## Finding a chosen minimum direct gap in one of the crystals of space group Cmc2_1

Search over 12 crystals of space group Cmc2_1. Target minimum direct gap: 2.53 eV within 0.08 eV. Each candidate is a separate PBE calculation in Quantum ESPRESSO 7.5.

Already available for all candidates: the mean atomic mass.

| candidate | mean atomic mass (u) |
|---|---|
| Zn3SO2 | 43.4 |
| ZrGeTe4 | 112.4 |
| TaInO4 | 60.0 |
| ScIn2N3 | 52.8 |
| MgTi2O5 | 25.0 |
| TaTlO4 | 74.9 |
| LaAsO4 | 46.3 |
| Sc2ZrGeO7 | 33.3 |
| Ga2InP3 | 57.9 |
| Sc2TiGeO7 | 29.3 |
| Al2GaP3 | 36.1 |
| La2Ti2O7 | 44.1 |

Known trend for crystals of space group Cmc2_1: as mean atomic mass rises, minimum direct gap mostly falls. The choice of candidates follows this.

ZrGeTe4 is calculated first. It gives 0.51 eV.

Too low. So the next pick has a lower mean atomic mass. TaInO4, with 60.0 u, gives 2.17 eV.

The two latest results on a straight line point to a mean atomic mass near 48.6 u. Of the remaining crystals, LaAsO4 is closest, with 46.3 u. It gives 2.52 eV.

This crystal fits. The search is complete after three runs.